Which of the crystals of space group R-3m has the wanted Fermi velocity

The task is to find which of 8 crystals of space group R-3m has a Fermi velocity of 4.681 ×10⁵ m/s, to within 0.080 ×10⁵ m/s. We work through the candidates one by one. The calculations use optB88-vdW in CP2K 2026.2. The structures used here come from an earlier relaxation with PBEsol.

Below is the known mean atomic mass for each candidate.

| candidate | mean atomic mass (u) |
|---|---|
| AlW3 | 145 |
| Ta3Al | 142 |
| AlMo3 | 79 |
| AgInTe2 | 119 |
| Nb3Al | 76 |
| AuPt | 196 |
| CdAu | 155 |
| AlRe3 | 146 |

Earlier results for crystals of space group R-3m show a trend. Those with a higher mean atomic mass mostly have a higher Fermi velocity. I used this to choose the next candidate.

The search begins with AuPt. Its Fermi velocity is 6.382 ×10⁵ m/s. The result is above the target. The next candidate should have a lower mean atomic mass. We choose CdAu, at 155 u. It gives 12.178 ×10⁵ m/s. CdAu did not behave as expected. Its result is further from the target. This shows that mean atomic mass is not the only factor. We keep searching. Since the result is too high, we look for a lower mean atomic mass. Nb3Al has 76 u. Its result is 4.621 ×10⁵ m/s. The value is close enough to 4.681 ×10⁵ m/s. This crystal is the answer.